**A wanted density sought among crystals of two elements**

Calculations with PBE+D3 in Quantum ESPRESSO are made for one candidate at a time, to find which of 13 crystals of two elements has a density of 4.8 g/cm³ within 0.2 g/cm³. Values of the mean atomic mass are known for all candidates and are summarised below.

```
candidate,structure,mean atomic mass (u)
CaS,rock salt,36
Na2O,Pn-3m,21
LiAl3,Cu3Au type,22
CdS,rock salt,72
La2O3,P-3m1,65
Cu3As,Cu3Au type,66
Zn3P2,Pn-3m,52
BeO,wurtzite,13
AgBr,rock salt,94
AgI,rock salt,117
Mg3Sb2,Pn-3m,63
InP,zinc blende,73
ZnO,P4_2/mnm,41
```

The choice is guided by earlier results for crystals of two elements, in which those with a higher mean atomic mass mostly have a higher density.

The search starts with LiAl3, giving 2.3 g/cm³. The value lies below the target. The next candidate, Zn3P2, has a higher mean atomic mass (52 u) and yields 4.8 g/cm³. The crystal sought is thus found after two runs.